## Searching crystals that contain aluminium for a crystal with the shear modulus I need

The aim is to find, among 11 crystals that contain aluminium, a crystal whose shear modulus is 73 GPa to within 3 GPa. Each candidate is calculated in turn with r2SCAN using VASP.

The table below lists the formation energy for each candidate, taken from earlier calculations.

| candidate | structure | formation energy (eV/atom) |
|---|---|---|
| AlCuO2 | R-3m | -2.34 |
| AlIr | CsCl type | -1.06 |
| AlGa3SbAs3 | R3m | -0.40 |
| VAl | Cmmm | -0.29 |
| AlIn2P3 | P3m1 | -0.47 |
| AlN | rock salt | -1.53 |
| AlNi | Pmmn | -0.63 |
| AlIn2Bi3 | P3m1 | -0.04 |
| AlIn3As3N | P3m1 | -0.22 |
| AlInAs2 | P-4m2 | -0.50 |
| TiAl | P4/mmm | -0.45 |

Earlier results for crystals that contain aluminium show that those with a higher formation energy mostly have a lower shear modulus, which helps guide the choice of the next candidate.

The first candidate is AlIn3As3N, and its shear modulus comes out at 31 GPa. The result is too low, so a crystal whose formation energy is lower comes next. That is AlNi (-0.63 eV/atom), which gives 74 GPa. That matches the target of 73 GPa, and the search ends after two runs.